### Which of the crystals that contain silicon reaches a chosen band gap

Which of 11 crystals that contain silicon has a band gap of 3.32 eV, within 0.10 eV? We calculate the band gap with LAK in VASP 6.6.1, one candidate at a time. The following table gives, for every candidate, the formation energy known from earlier calculations.

| candidate | formation energy (eV/atom) |
|---|---|
| Si4Ge3Sn (Pmm2) | 0.0834 |
| SiSn (I-4m2) | 0.6985 |
| TiSiO4 (P-42_1m) | -3.0377 |
| CsKSiF6 (F-43m) | -3.4089 |
| ZrNiSi2 (P4/mmm) | -0.3180 |
| CoPdSiGe (P4mm) | 0.0122 |
| Zr2SiGeO8 (C2/m) | -2.9182 |
| HfTi2SiC4 (P3m1) | -0.2869 |
| SiGe5 (P3m1) | 0.0197 |
| ScNbSi2O8 (I-4m2) | -3.2147 |
| PdSi2 (fluorite) | 0.0730 |

The choice of the next candidate follows a trend seen in earlier results for crystals that contain silicon: a higher formation energy mostly comes with a smaller band gap.

A first calculation, for PdSi2, returns 0.00 eV. The value lies below the target. We therefore choose TiSiO4, with a lower formation energy of -3.0377 eV/atom, and obtain 2.12 eV. Too low a value calls for a lower formation energy. With -3.4089 eV/atom, CsKSiF6 fits, and its calculation yields 7.96 eV. The last two results, joined by a straight line, point to a formation energy of about -3.1140 eV/atom. Of the candidates left, ScNbSi2O8 (-3.2147 eV/atom) comes closest, and its calculation returns 3.30 eV. With this crystal the search reaches its goal. It takes four runs in all.